To locate the pressure giving a lattice parameter a of 3.5528 Å (within 0.0050 Å) for PbS (CsCl type), a series of PBEsol calculations was run in VASP. The grid of settings comprised 0, 1.5, 3 and 6 GPa only.

The search began at 0 GPa, where the value was 3.5795 Å.

The value obtained so far was too high. Since pressure usually shortens the lattice parameters, the next run used 1.5 GPa, which gave 3.5539 Å.

This agreed with the target of 3.5528 Å within the tolerance, and no more runs were needed after two runs.